# Search over pressure for a chosen mean nearest-neighbour distance of Sr2ZrSnO6 (Amm2)

Which pressure gives Sr2ZrSnO6 (Amm2) a mean nearest-neighbour distance of 2.216 Å, within 0.001 Å? Each run is a PBE calculation in VASP. Calculations can be done at 0, 2, 4 and 8 GPa only.

At 0 GPa the calculation gives 2.221 Å. The last result is too high, and pressure usually brings the atoms closer together. The next run therefore uses 2 GPa and gives 2.216 Å. This is within the tolerance, so the search ends.